### Biaxial strain in the (111) plane required for a given volume per atom of CdS (zinc blende)

The aim is to find the biaxial strain in the (111) plane at which CdS (zinc blende) has a volume per atom of 25.12 Å³, within 0.04 Å³. The volume per atom is calculated with WC in Quantum ESPRESSO. The available settings are restricted to 0, +1, +2 and +3 %.

The first run, at 0 %, gives 24.88 Å³. The current value is too low. Since stretching a crystal usually gives it more volume, the next run moves to +1 %, which gives 25.15 Å³.

With this result inside the tolerance of the target, the search is complete. Between the runs, the interpolated setting for exactly 25.12 Å³ is about +0.89 %.